## Si2GeO6 (C222): reaching a set change in volume per atom by adjusting pressure

The aim of this search is the pressure that brings the change in volume per atom of Si2GeO6 (C222) to −8.38 % within 0.30 %. All runs use PET-OMAD-S+D3(BJ) in UPET. Runs are possible only at 2.5, 5, 7.5 and 10 GPa, so the answer has to come from these settings.

My first calculation was at 2.5 GPa. The result is −2.18 %. Since the first value, taken at one end of the available settings, was too high, the remaining candidates all lie on a single side. Next comes 7.5 GPa, and it gives −6.26 %. On a linear estimate through the last two runs, the target lies at about 10.1 GPa. I used 10 GPa, the nearest available, and obtained −8.45 %. This meets the target within the tolerance, so I concluded the search after three runs.

The table below lists all the runs I have described so far, in the order I made them.

```
pressure (GPa)  change in volume (%)
2.5                            −2.18
7.5                            −6.26
10                             −8.45
```